Searching among crystals that contain germanium for a given minimum direct gap

Which of the 8 crystals that contain germanium has a minimum direct gap of 1.21 eV, within 0.20 eV? We calculate the minimum direct gap of one candidate after another with mBJ in VASP 6.6.1. The geometries were taken from an earlier relaxation with PBE, a method different from the one used here.

For each candidate, the mean atomic mass is known in advance, as the following table shows.

| candidate | structure | mean atomic mass (u) |
|---|---|---|
| ZnGeO3 | C2/c | 37 |
| Zr3Ge3N8 | R3 | 43 |
| GeBi2Te3S | Imm2 | 129 |
| HfGe3F10 | Pmmm | 42 |
| GeO2 | P4_12_12 | 35 |
| GeSnO3 | Cm | 48 |
| SiGe | Pmma | 50 |
| Ge2SnTe2S | Cm | 92 |

Among crystals that contain germanium, a higher mean atomic mass has mostly gone together with a smaller minimum direct gap in earlier results. This trend, which we apply only within crystals that contain germanium, guides our choice. We start with GeBi2Te3S and obtain a minimum direct gap of 0.24 eV. The result is too low, so we pick Ge2SnTe2S, which has a lower mean atomic mass of 92 u. Its calculation gives 0.87 eV. The value is too low. A lower mean atomic mass should help, so we take SiGe, whose mean atomic mass is 50 u, and obtain 1.27 eV. This is the crystal we were looking for, so the search ends here after three runs.